**Which of the films that contain sulfur has the wanted ionisation energy**

This section searches 12 films that contain sulfur for an ionisation energy of 5.423 eV, with a tolerance of 0.050 eV. The calculations use PW91 in VASP 6.6.1 and proceed candidate by candidate. The structures used here come from an earlier relaxation with PBEsol. The table below lists the band gap of each candidate, as known from earlier calculations.

| candidate | crystal structure | film | band gap (eV) |
|---|---|---|---|
| ZnHgSeS(11-20) | P3m1 | 6.0 Å | 1.621 |
| CdPb2SeS2(10-10) | P-3m1 | 14.2 Å | 0.817 |
| NaS(11-20) | P6_3/mmc | 11.1 Å | 1.270 |
| Al2CS(11-20) | R3m | 6.9 Å | 1.129 |
| CdHgS2(11-20) | P3m1 | 4.2 Å | 1.893 |
| Cu2GeS3(010) | Cc | 16.7 Å | 0.447 |
| MgHg2SeS2(100) | I-4m2 | 6.3 Å | 1.072 |
| Al2S3(10-10) | R-3c | 7.0 Å | 2.226 |
| SnPbTeS(11-20) | R3m | 8.6 Å | 0.847 |
| CdHgTeS(11-20) | P3m1 | 8.7 Å | 1.261 |
| Pb3TeSeS(11-20) | P3m1 | 8.7 Å | 1.088 |
| Sn2TeS(11-20) | R-3m | 8.5 Å | 0.664 |

Earlier work on films that contain sulfur shows a common tendency. Those with the larger band gap mostly also have the higher ionisation energy. The next candidate is chosen with this in mind.

The search starts with Sn2TeS(11-20). The result is 4.521 eV.

Since the value is too low, the next candidate should have a larger band gap. For CdHgTeS(11-20) (1.261 eV), the result is 5.394 eV.

The tolerance is satisfied. The search ends with this crystal.